The aim here is to find at which biaxial strain in the (001) plane the Fermi velocity of Rh (fcc) comes to 6.485 ×10⁵ m/s, within 0.003 ×10⁵ m/s. I answer this with r2SCAN calculations in the unnamed plane-wave code. Calculations can be carried out only at the following settings: -3, -2, -1 and 0 %.

The first run, at −3 %, gave 6.495 ×10⁵ m/s. Starting from an extreme setting gave a value that was too high. With every remaining setting on one side, −2 % was tried next, and the result was 6.487 ×10⁵ m/s. This is close enough to 6.485 ×10⁵ m/s to fall within the tolerance, so no further runs were needed.